**The effective hole mass across crystals that contain aluminium and the search for a match**

We searched 11 crystals that contain aluminium for an effective hole mass of 0.49 mₑ (within 0.04 mₑ). The effective hole mass of each candidate was computed in turn with LDA in Quantum ESPRESSO 7.5. Each candidate's band gap is already available from earlier calculations, and we list these values here.

| candidate | band gap (eV) |
|---|---|
| GaAlSb2 (P-4m2) | 0.408 |
| Al2Ga3As3P2 (Cm) | 1.287 |
| Al2GaInS6 (R3) | 1.640 |
| AlBO3 (R-3c) | 5.768 |
| ScAlO3 (R3c) | 4.760 |
| Al3InP4 (P-4m2) | 1.386 |
| AlCu2BSe4 (I-4) | 1.477 |
| ScAlN2 (Cm) | 1.219 |
| Al4AsP3 (P3m1) | 1.512 |
| AlInP2 (Pmc2_1) | 1.360 |
| AlGa4P5 (R3m) | 1.393 |

Among crystals that contain aluminium, a larger band gap has mostly gone together with a larger effective hole mass in earlier results. This trend guides which candidate we try next.

The first candidate is Al2GaInS6, with an effective hole mass of 0.62 mₑ. Since the value is too high, the next candidate should have a smaller band gap. We chose ScAlN2, with 1.219 eV, and found 0.47 mₑ. That result lies within the tolerance, which makes this crystal the one sought. The search took two runs in total.